To find which of 12 crystals that contain arsenic has an elastic constant C33 of 113 GPa within 8 GPa, I calculated the candidates one by one using UPET 0.3.1 at the PET-OMAD-S level.

The volume per atom of each candidate is known from earlier calculations and is listed in the following table.

```
candidate       structure  volume per atom (Å³)
In4AsPN2            P-42m                  20.6
Al5As2PN2             R3m                  16.9
Li2CuAs          P6_3/mmc                  14.6
TaWMoAs3            P-6m2                  16.2
Al6SbAs4P              R3                  23.4
B4Sb2AsP              R3m                  15.1
Ga4In3As7             R3m                  25.1
Al2InAs2P            P3m1                  23.7
CaZn2BiAs            P3m1                  23.4
Na3As            P6_3/mmc                  24.9
Ga4In4Bi4Sb3As        R3m                  32.4
HgAs2O6             P-31m                  11.7
```

In earlier results for crystals that contain arsenic, those with a larger volume per atom mostly had a lower elastic constant C33. I relied on this when choosing the next candidate.

A first calculation for Al5As2PN2 gave 218 GPa.

The value was too high. Al6SbAs4P has a larger volume per atom (23.4 Å³) and gave 135 GPa.

A straight line through the last two results put the target at a volume per atom of about 25.1 Å³. Of the remaining candidates, Ga4In3As7 came nearest (25.1 Å³) and gave 115 GPa.

That places the crystal within the tolerance, and the search among the candidates ended there.